At which biaxial strain in the (0001) plane does ZrPCl (P3m1) have a band gap of 1.670 eV, within 0.001 eV? To be answered by LDA calculations in CP2K. Runs are available only at -2.4, -1.2, 0, +1.2 and +2.4 %.

Run 1, at -1.2 %: 1.522 eV. Low by more than the tolerance. Second point at -2.4 %: 1.425 eV. The last step went the wrong way, so the next run is at +1.2 %. It gives 1.667 eV. The last step helped but did not reach the target, so +2.4 % is next. It gives 1.670 eV. The result is close enough to 1.670 eV. Search ends.